This search looks for the share of Cl replaced by I giving Cr2Br3Cl3 (single layer) a maximum atomic spin moment of 3.223 μB, with a tolerance of 0.009 μB. Each run is an LDA calculation in CP2K 2026.2. Worth bearing in mind that runs are limited to 0, 33.3, 66.7 and 100 %.

First run at 66.7 %: 3.203 μB.

That is too low, and one run does not show which way to go, so a second run is made at 0 %. It gives 3.117 μB.

The value moved away from the target, so we turn back and try 100 % on the other side, which gives 3.249 μB.

No setting hits the target. 66.7 % and 100 % are neighbours and 3.223 μB lies between their results, but neither is within the tolerance. Closest is 66.7 % at 3.203 μB. A straight line between the two reaches 3.223 μB at about 81 %.